Finding a desired band gap among crystals that contain tin

The goal is a band gap of 1.19 eV, within 0.10 eV. We test 12 crystals that contain tin one by one, using PBEsol in CP2K 2026.2. We used structures relaxed with PBE. The table lists the mean atomic mass of each candidate, which is already known.

| candidate | mean atomic mass (u) |
|---|---|
| Hf3SnO8 (I-42m) | 65.2 |
| Mg2GeSnO6 (R3) | 33.6 |
| NiCu2Sn (F-43m) | 76.1 |
| HfSn3O8 (P-4m2) | 55.2 |
| KSn3P3 (Pnma) | 69.7 |
| Ti2SiSnO8 (I-4m2) | 30.9 |
| ZrSiSnC (P3m1) | 62.5 |
| SiSnPbC (P3m1) | 91.5 |
| Ti2Sn3O10 (Cmmm) | 40.8 |
| SrSnO3 (P4/mbm) | 50.9 |
| GeSnS2 (R-3m) | 63.9 |
| MnCu2SnSe4 (I-42m) | 77.1 |

Among crystals that contain tin, those with a higher mean atomic mass mostly have a smaller band gap, according to earlier results. The search uses this trend. For ZrSiSnC, the first candidate, the band gap is 0.00 eV. Below the target, the search moves to a lower mean atomic mass and takes Ti2Sn3O10 (40.8 u). This gives 1.48 eV. By a straight line through the last two points, the target lies near a mean atomic mass of 45.1 u. We take SrSnO3, with 50.9 u, and obtain 1.22 eV. The result is close enough to 1.19 eV, so this is the crystal looked for.